We search 9 crystals that contain lanthanum for a net spin moment per atom of 0.489 μB, within 0.030 μB. Each candidate needs its own calculation. These use PBE in FLEUR MaX-R8.1. For each candidate, the density of states near the Fermi level is already known from previous calculations. The table collects them.

```json
[
  {"candidate": "LaTiO3 (P3m1)", "DOS within 0.2 eV of the Fermi level (states/eV per atom)": 0.47},
  {"candidate": "La2AlRuO6 (C2/m)", "DOS within 0.2 eV of the Fermi level (states/eV per atom)": 0.46},
  {"candidate": "LaLu2TiO6 (P3m1)", "DOS within 0.2 eV of the Fermi level (states/eV per atom)": 0.20},
  {"candidate": "LaMn2Ge2 (I4/mmm)", "DOS within 0.2 eV of the Fermi level (states/eV per atom)": 0.67},
  {"candidate": "LaEuAl8 (Cmmm)", "DOS within 0.2 eV of the Fermi level (states/eV per atom)": 0.53},
  {"candidate": "La2AlNiO6 (P4/mmm)", "DOS within 0.2 eV of the Fermi level (states/eV per atom)": 0.18},
  {"candidate": "La2NiSiO6 (P4/mmm)", "DOS within 0.2 eV of the Fermi level (states/eV per atom)": 0.19},
  {"candidate": "LaFe3Sn2 (P6/mmm)", "DOS within 0.2 eV of the Fermi level (states/eV per atom)": 0.98},
  {"candidate": "La2TiMnO6 (P4/mmm)", "DOS within 0.2 eV of the Fermi level (states/eV per atom)": 0.32}
]
```

We know something about crystals that contain lanthanum from earlier results. Their density of states near the Fermi level and net spin moment per atom mostly rise together. So a candidate with a higher density of states near the Fermi level likely has a larger net spin moment per atom.

The first candidate is La2AlRuO6. Its net spin moment per atom comes out as 0.099 μB. Too low. We move to a higher density of states near the Fermi level and choose LaMn2Ge2 (0.67 states/eV per atom). The result is 0.816 μB. Draw a straight line through the last two points. It meets the target at a density of states near the Fermi level of about 0.57 states/eV per atom. We take LaEuAl8, with 0.53 states/eV per atom, which gives 0.697 μB. The last result is too high. We therefore try LaTiO3, whose density of states near the Fermi level of 0.47 states/eV per atom is lower. This gives 0.200 μB. Look at the range of density of states near the Fermi level that the search points to. It runs from 0.47 states/eV per atom to 0.53 states/eV per atom. This range follows from the results so far and from the rule that guided the search. None of the remaining candidates lies in it. Of all crystals tried in the four runs, LaEuAl8 came nearest, at 0.697 μB. So the search ends without finding the wanted crystal.